To settle which pressure yields a volume per atom of 23.28 Å³ for Al2SbP (R3m), within 0.10 Å³, a series of PBEsol calculations was run in VASP 6.6.1. Runs are available at 0, 2, 4 and 8 GPa and at no other settings.

To begin with, a run at 0 GPa gives 24.63 Å³. It is known that pressure lowers the volume per atom. Since the value found so far is too high, the search shifts accordingly to 4 GPa, where the result is 23.32 Å³. That is within the tolerance, so the search ends there, after two runs.